Matching a required basal-plane phonon-limited resistivity at 300 K within a set of crystals that contain tantalum

Among 13 crystals that contain tantalum, one with a basal-plane phonon-limited resistivity at 300 K of 8.3 μΩ cm (within 2.0 μΩ cm) is sought. Candidates are calculated one after the other with r2SCAN in the unnamed plane-wave code. The following table lists the previously calculated Drude plasma energy of each candidate.

| candidate | structure | Drude plasma energy (eV) |
|---|---|---|
| ZrTaN | P4/nmm | 5.289 |
| Ta3W2 | I4/mmm | 7.133 |
| ZrTaC2 | P4/mmm | 6.486 |
| ZrTaGe2 | P4/mmm | 4.425 |
| HfTaCN | P3m1 | 3.561 |
| Ta3Cu2 | I4/mmm | 4.571 |
| TaW2Mo | P4/mmm | 6.812 |
| Ta2VMo3 | P4/mmm | 7.635 |
| Ta2NbN3 | P-62m | 3.175 |
| TaSiC2 | P3m1 | 3.740 |
| TiTaCu | P4/nmm | 5.219 |
| TaMoC2 | P-6m2 | 4.515 |
| Ta2NbMo3 | P4/mmm | 7.774 |

Among crystals that contain tantalum, basal-plane phonon-limited resistivity at 300 K mostly falls as Drude plasma energy rises according to earlier results. This trend was used to pick the next candidate.

The search begins with ZrTaN. Its basal-plane phonon-limited resistivity at 300 K comes out as 19.2 μΩ cm. The value is too high. A candidate with a higher Drude plasma energy, ZrTaC2 at 6.486 eV, was calculated next and yields 22.7 μΩ cm. For ZrTaC2, the result went the wrong way despite its Drude plasma energy. Other factors besides Drude plasma energy clearly play a part, so further candidates are calculated. To bring the result down, Ta2VMo3 was tried, having a higher Drude plasma energy of 7.635 eV. It gives 5.8 μΩ cm. This is too low, so a crystal with a lower Drude plasma energy is taken next: Ta3W2, with a Drude plasma energy of 7.133 eV. It gives 9.0 μΩ cm. This crystal is thus the one that was sought, found after four runs.